### Screening crystals of space group R3m for a given maximum zone-centre phonon frequency without LO shift

This section looks for a maximum zone-centre phonon frequency without LO shift of 662 cm⁻¹, within 20 cm⁻¹, among 9 crystals of space group R3m. We compute the maximum zone-centre phonon frequency without LO shift of each candidate separately, with PET-OMat-S in UPET.

Earlier calculations provide the volume per atom for each candidate, as listed in the table.

```
candidate    volume per atom (Å³)
Ti4AlCN4                    9.594
Ga2In2SbAs3                28.329
Zr3N2                      14.676
Ti2AlNi2Sb                 16.542
Ga5B2N7                    10.086
MgZn3Cd3Se7                26.732
Mg3HgTe3Se                 33.204
CoNi3N                     10.650
TiTaVC2                    11.752
```

The choice follows a trend seen in earlier results for crystals of space group R3m. Those with a larger volume per atom mostly have a lower maximum zone-centre phonon frequency without LO shift.

1. We start with MgZn3Cd3Se7. The calculated maximum zone-centre phonon frequency without LO shift is 301 cm⁻¹.
2. This lies below the target. We therefore try Ti2AlNi2Sb, whose volume per atom is smaller, at 16.542 Å³. Its result is 317 cm⁻¹.
3. The result is too low. We turn to a smaller volume per atom and choose Ti4AlCN4 (9.594 Å³). It yields 745 cm⁻¹.
4. The last two results define a straight line. It meets the target at a volume per atom of about 10.941 Å³. CoNi3N, at 10.650 Å³, is nearest among those left. It yields 681 cm⁻¹.

This meets the target of 662 cm⁻¹, so the search ends here.